The biaxial strain in the (001) plane at which GaSb (zinc blende) reaches the mean nearest-neighbour distance I was after

At which biaxial strain in the (001) plane does the mean nearest-neighbour distance of GaSb (zinc blende) come to 2.670 Å, within 0.002 Å? I tried to answer this with PET-OMat-S calculations in UPET. I could only run the calculations at -2, -1, 0, +1 and +2 %, so the answer has to come from those settings.

The first calculation, at 0 %, comes out at 2.691 Å.

So far the value was too high. It is well established that stretching a crystal usually moves its atoms apart, so the next setting to try was −2 %, and it gave 2.671 Å. That is close enough to the target of 2.670 Å, so the search ends after two runs.